### Which strain along [11-20] under uniaxial stress gives Ba3Ag2 (R-3) the wanted density

I want to know at which strain along [11-20] under uniaxial stress the density of Ba3Ag2 (R-3) reaches 5.385 g/cm³, within 0.005 g/cm³. I answer this with PBEsol calculations in VASP. The available runs cover -2, -1, 0, +1 and +2 % and nothing in between.

I start at +2 % and get 5.303 g/cm³.

At this point the value was too low, and it is known that stretching a crystal usually lowers its density. Following that, I tried 0 %, which gave 5.356 g/cm³.

A straight line through the last two runs reaches the target at about -1.1 %. The nearest setting available is -1 %, which gives 5.382 g/cm³.

That is within the tolerance, so I ended the search here after three runs.